Progress report: pressure and the lattice parameter a of SiO2 (P3_221)

I am looking for the pressure at which the lattice parameter a of SiO2 (P3_221) comes to 4.88 Å (within 0.01 Å), using PBEsol in the unnamed plane-wave code. I have set up calculations at 0, 1.5, 3 and 6 GPa only. Settings between these values are not possible.

I started at 0 GPa, which gives 4.95 Å.

The value so far was too high. Since pressure usually shortens the lattice parameters, I moved to 3 GPa, on the side this points to, and obtained 4.81 Å.

From a straight line through the two most recent points, the target should be near 1.5 GPa. Running at 1.5 GPa, the closest available setting, gives 4.87 Å.

This meets the target within the tolerance, so I concluded the search after three runs.